Screening crystals that contain hafnium for a target effective hole mass

The task is to find, among 12 crystals that contain hafnium, one whose effective hole mass is 0.46 mₑ to within 0.06 mₑ. Each candidate is calculated separately with PBEsol in VASP 6.6.1. We begin from earlier calculations, which give the following band gap for the candidates.

```
candidate,structure,band gap (eV)
HfSiGe2O8,C2/m,2.35
BaSrHfSnO6,P4/nmm,2.47
Li2HfPbSe4,Pmm2,0.38
HfSnO4,Cmmm,2.29
CaHfS3,P3m1,1.08
Hf3TiO8,Immm,2.58
ZrHf2Pb3O9,P4mm,2.14
ZrHfInTlO6,Cm,2.70
NaLiLa2Hf4O12,P1,3.76
SrHfSnPbO6,P4/mmm,2.09
HfSi2SnO8,Immm,2.52
HfTiN2O,Cm,1.47
```

For crystals that contain hafnium, earlier results show that band gap and effective hole mass mostly rise together: a larger band gap usually means a larger effective hole mass. The choice follows from this.

First, HfSiGe2O8 is calculated. The result is 1.54 mₑ.

Since the value is too high, we choose Li2HfPbSe4, whose band gap is smaller, at 0.38 eV. Its result is 0.46 mₑ.

No further crystals need to be checked, since this one is within the tolerance of the target.